We look for a crystal with an effective hole mass of 0.19 mₑ, give or take 0.04 mₑ, among 11 crystals that contain phosphorus. The effective hole mass is computed for one candidate after another, with PBE in SIESTA. Below is the minimum direct gap of each candidate, as found in earlier calculations.

\begin{tabular}{lrr}
\hline
candidate & structure & minimum direct gap (eV) \\
\hline
Al3Ga3As5P & P3m1 & 1.0 \\
Al6P5N & P31m & 1.6 \\
Mg3P2 & P-3m1 & 1.7 \\
Ga2AsP & P2\_1/m & 0.5 \\
AsPO4 & Cmcm & 1.4 \\
Al3As2P & P3m1 & 2.1 \\
LiPN2 & I-42d & 4.5 \\
AlIn5P6 & Pm & 0.9 \\
AlGaInP3 & Cm & 1.5 \\
Ta2NbPO10 & Pm & 1.8 \\
Sr3P4 & Fdd2 & 1.0 \\
\hline
\end{tabular}

Earlier results for crystals that contain phosphorus show that those with a larger minimum direct gap mostly have a larger effective hole mass, which helps choose where to look next.

The first candidate is AsPO4, and its effective hole mass comes out as 0.56 mₑ. Being too high, this points towards a smaller minimum direct gap. The candidate AlIn5P6, with a minimum direct gap of 0.9 eV, gives 0.17 mₑ. So this is the one, and no further candidates need checking.